The aim here is to find which of 12 crystals of four elements has a band gap of 4.58 eV within 0.20 eV, calculating the band gap with mBJ in VASP for one candidate at a time. The calculations start from structures that had already been relaxed with PBE.

The following table gives the known mean atomic mass of each candidate.

```json
[
  {"candidate": "BaSr3Zr4O12", "structure": "Pm", "mean atomic mass (u)": 47.9},
  {"candidate": "Zn2SiGeN4", "structure": "Pc", "mean atomic mass (u)": 35.9},
  {"candidate": "KHf2FeO6", "structure": "Amm2", "mean atomic mass (u)": 54.8},
  {"candidate": "Mg3Zn4CdSe8", "structure": "Pm", "mean atomic mass (u)": 67.4},
  {"candidate": "Al2In2AsP3", "structure": "Amm2", "mean atomic mass (u)": 56.4},
  {"candidate": "ZrSi2Ge3N8", "structure": "Pm", "mean atomic mass (u)": 34.1},
  {"candidate": "CsLi2AuS2", "structure": "C2/m", "mean atomic mass (u)": 68.0},
  {"candidate": "Hf2SiGeO8", "structure": "I-4m2", "mean atomic mass (u)": 48.8},
  {"candidate": "In4SbAs2P", "structure": "P-42m", "mean atomic mass (u)": 95.2},
  {"candidate": "AlGaIn3Sb5", "structure": "Cm", "mean atomic mass (u)": 105.0},
  {"candidate": "SnPb3Se2S2", "structure": "Cmmm", "mean atomic mass (u)": 120.3},
  {"candidate": "AlIn2SbAs2", "structure": "Imm2", "mean atomic mass (u)": 88.0}
]
```

The choice of candidates was guided by a trend seen earlier for crystals of four elements: where the mean atomic mass is higher, the band gap is mostly smaller.

Mg3Zn4CdSe8 is taken first, and its band gap comes to 2.82 eV. To raise the value, the search moves to a lower mean atomic mass and takes BaSr3Zr4O12 (47.9 u), which gives 4.46 eV. This is the crystal that was sought, and the search ends here.